The Fermi velocity of crystals of space group R3m that contain silver and the search for a target value

Among 10 crystals of space group R3m that contain silver, the one with a Fermi velocity of 3.2 ×10⁵ m/s, within 0.2 ×10⁵ m/s, is sought. The Fermi velocity is calculated for one candidate at a time, with PBEsol in VASP. Earlier calculations give the following values of mean nearest-neighbour distance for the candidates.

```
candidate  mean nearest-neighbour distance (Å)
AlCuAg                                   2.586
Co2NiAg                                  2.452
AgTe3                                    2.906
AgHgBr2                                  2.706
MnAgBr2                                  2.509
InAgTeS                                  2.758
FeAgAsCl                                 2.389
TlAgSe2                                  2.600
VAgS2                                    2.454
NiAgPBr                                  2.359
```

It has been found for crystals of space group R3m that contain silver that, where the mean nearest-neighbour distance is larger, the Fermi velocity is mostly higher as well. This guides the search.

The first choice is InAgTeS, with a result of 5.3 ×10⁵ m/s. The result is too high. A smaller mean nearest-neighbour distance is therefore sought. TlAgSe2 is chosen (2.600 Å), and it gives 3.3 ×10⁵ m/s. This crystal is accordingly the one looked for, and no further crystals are examined.